How to search films that contain titanium for a target surface energy

Here we search among 10 films that contain titanium for a surface energy of 1.354 J/m². A result within 0.030 J/m² counts as a match. We calculate the candidates one after another with r2SCAN+D3(BJ)-ATM in the unnamed code. The following table gives one value per candidate: its mean nearest-neighbour distance, as found in earlier calculations.

| candidate | crystal structure | film | mean nearest-neighbour distance (Å) |
|---|---|---|---|
| HfTiSi3Ge(100) | C2 | 8.6 Å | 2.52 |
| TiIrO4(100) | Cmmm | 6.4 Å | 1.89 |
| Sr2ZrTiO6(100) | I4/m | 8.3 Å | 2.04 |
| SrTiO3(100) | I4/mcm | 11.1 Å | 1.99 |
| Li2TiF6(001) | P4_2/mnm | 18.1 Å | 1.89 |
| TiAl2Ag(110) | P4/mmm | 6.1 Å | 2.76 |
| TiAl2(100) | Cmmm | 3.9 Å | 2.76 |
| TiGe2(100) | Fddd | 3.7 Å | 2.52 |
| Ti2CN(11-20) | R-3m | 7.5 Å | 2.05 |
| Ti4O5(100) | I4/m | 13.3 Å | 2.00 |

Let us use what is already known about films that contain titanium. For these crystals, earlier results show that a larger mean nearest-neighbour distance mostly comes with a higher surface energy, and this helps us decide which candidate to try.

We begin the search with TiGe2(100). The result is 1.653 J/m². The result is above the target. Moving to a smaller mean nearest-neighbour distance leads to Sr2ZrTiO6(100), whose mean nearest-neighbour distance is 2.04 Å. The calculation gives 1.391 J/m². From a straight line through the two most recent results, we aim for a mean nearest-neighbour distance of about 1.97 Å. The nearest candidate left is SrTiO3(100), at 1.99 Å, and the calculation gives 1.359 J/m². This matches the target of 1.354 J/m², so this crystal is the one we were looking for. The search took three runs.